Finding the biaxial strain in the (001) plane that gives SiO2 (rutile) a chosen density

Here we look for the biaxial strain in the (001) plane at which the density of SiO2 (rutile) equals 3.968 g/cm³, within 0.007 g/cm³, based on BLYP+D3 calculations in SIESTA. Runs are available only at the following settings: 0, +0.8, +1.6 and +2.4 %.

At +0.8 %, the starting point, the result is 4.019 g/cm³. At this point the value is too high. We know that stretching a crystal usually lowers its density. Following that, the next choice is +1.6 %, and the result is 3.970 g/cm³. This result is close enough to the target of 3.968 g/cm³, and the search stops after two runs.